Goal of this workflow: among 15 arsenic interstitials, find one whose defect formation energy is within 0.10 eV of 3.30 eV. The candidates are calculated one at a time in the unnamed plane-wave code at the PBEsol level.

Earlier calculations give the maximum shift of a host atom of all candidates, collected in the following table.

```
candidate       crystal structure                             defect  max. shift of a host atom (Å)
InAs                  zinc blende  As interstitial, cell of 33 atoms                          1.375
Ti4As3                      I-43d  As interstitial, cell of 29 atoms                          0.796
AlGa5As3P3                     Pm  As interstitial, cell of 25 atoms                          1.123
Ni2SbAs                     P-6m2  As interstitial, cell of 33 atoms                          2.078
CaFe2As2                   I4/mmm  As interstitial, cell of 26 atoms                          0.587
Ga3InAs4                    P-43m  As interstitial, cell of 33 atoms                          1.331
Al4As3P                      Amm2  As interstitial, cell of 65 atoms                          1.112
CaMgZn4As4                   P2/m  As interstitial, cell of 31 atoms                          0.643
AlGa10InAs2P10                 P1  As interstitial, cell of 25 atoms                          1.050
ScAs                    rock salt  As interstitial, cell of 33 atoms                          0.285
AlIn6As7                    I-4m2  As interstitial, cell of 29 atoms                          0.966
ZrPdAs                      P-62m  As interstitial, cell of 28 atoms                          1.232
In7Sb2As5                    Immm  As interstitial, cell of 29 atoms                          2.348
GaInAs2                     P-4m2  As interstitial, cell of 25 atoms                          1.347
EuIn2As2                 P6_3/mmc  As interstitial, cell of 31 atoms                          2.135
```

For arsenic interstitials, earlier calculations suggest that as maximum shift of a host atom rises, defect formation energy tends to fall. The choice of the next candidate follows this trend. First up is the As interstitial in CaFe2As2. The calculation gives a defect formation energy of 4.46 eV. We need to come down, so we try the As interstitial in ZrPdAs, whose maximum shift of a host atom of 1.232 Å is larger. The calculation gives 3.40 eV. Since the value is within the tolerance, this is the crystal the search was meant to find.